We calculate the maximum zone-centre vibration frequency of Nb4As3P (C2) with PET-MAD-S 1.6 in UPET at several values of the share of Nb replaced by Ta, and stop when it reaches 341.11 cm⁻¹ within 0.40 cm⁻¹. At present the workflow accepts just the settings 0, 25, 50, 75 and 100 %.

The first run, at 75 %, gives 344.68 cm⁻¹. This is too high, and one run does not show which way to go, so we make a second run at 100 %. It gives 352.14 cm⁻¹. We moved the wrong way. A run on the other side, at 25 %, gives 340.89 cm⁻¹. This falls within the tolerance, which completes the search in three runs. If we interpolate between the runs, exactly 341.11 cm⁻¹ falls at about 27.9 %.

All runs so far appear in the following table in the order in which they were made.

\begin{tabular}{lr}
\hline
share replaced (\%) & max. vibration at Γ (cm⁻¹) \\
\hline
75 & 344.68 \\
100 & 352.14 \\
25 & 340.89 \\
\hline
\end{tabular}